Question: which of 14 crystals of two elements has a density of 3.21 g/cm³, within 0.30 g/cm³? Method: r2SCAN in VASP, one candidate per run. Known values of mean atomic mass for the candidates:

```json
[
  {"candidate": "V2O3 (R-3c)", "mean atomic mass (u)": 29.98},
  {"candidate": "In2Cu (CdI2 type)", "mean atomic mass (u)": 97.73},
  {"candidate": "YCl3 (ReO3 type)", "mean atomic mass (u)": 48.81},
  {"candidate": "TiO2 (Pnma)", "mean atomic mass (u)": 26.62},
  {"candidate": "YCd (CsCl type)", "mean atomic mass (u)": 100.66},
  {"candidate": "LuAg (CsCl type)", "mean atomic mass (u)": 141.42},
  {"candidate": "La2O3 (P6/mmm)", "mean atomic mass (u)": 65.16},
  {"candidate": "MgAl (R-3m)", "mean atomic mass (u)": 25.64},
  {"candidate": "Ga8Pb3 (Immm)", "mean atomic mass (u)": 107.22},
  {"candidate": "CsS2 (I4/mmm)", "mean atomic mass (u)": 65.68},
  {"candidate": "TaAl (P4/mmm)", "mean atomic mass (u)": 103.97},
  {"candidate": "W2Si (P-31m)", "mean atomic mass (u)": 131.92},
  {"candidate": "CoSi (Pmmn)", "mean atomic mass (u)": 43.51},
  {"candidate": "SiC (wurtzite)", "mean atomic mass (u)": 20.05}
]
```

Among crystals of two elements, those with a higher mean atomic mass mostly have a higher density. The search uses this as a guide.

Starting with CoSi gives 6.60 g/cm³. Too high. SiC is chosen next for its lower mean atomic mass of 20.05 u. The result is 3.22 g/cm³. The crystal meets the target. No further candidates are needed.